We want a density of 4.925 g/cm³ for MgHgS2 (R3m), within 0.040 g/cm³. The setting to change is the share of S replaced by Se. All runs are PBE calculations in Quantum ESPRESSO 7.5. The choice is limited to 0, 16.7, 83.3 and 100 %. A run at a setting in between is not possible.

At 0 %, the first run gives 4.809 g/cm³.

The first setting lies at the end of the range. Its value is too low. So the search continues on the one side that is left, with 16.7 %. This gives 4.948 g/cm³. The result lies within the tolerance of the target value. We stop.